The question is at which pressure the band gap of C4S3Cl4 (P-1) reaches 1.850 eV, within 0.020 eV. I approached it with r2SCAN+D3(BJ) calculations in VASP. Please keep in mind that only 0, 1.5, 3 and 4.5 GPa can be computed. Intermediate settings are not accessible.

At 0 GPa, the calculation gives 2.008 eV.

An extreme setting was used first, and the value it produced is too high. The remaining options are all on one side, so the next run is at 1.5 GPa, with the result 1.851 eV. That is close enough to the target of 1.850 eV, and the search concludes after two runs.